Target: a volume per atom of 23.87 Å³ for Ca2Li2SbAs (Pmm2), with a tolerance of 0.04 Å³. We vary the strain along [100] under uniaxial stress and calculate each case with PBE in VASP. The available runs are at -2.4, -1.2, 0, +1.2 and +2.4 % only.

We start at +2.4 % and get 24.34 Å³. The current value is too high, and stretching a crystal usually gives it more volume. So the next run uses +1.2 %. The result is 24.10 Å³. A linear estimate through the last two runs points to about 0.0 %. We run the nearest setting, 0 %, and obtain 23.87 Å³. The result matches 23.87 Å³ within the tolerance, which ends the search after three runs.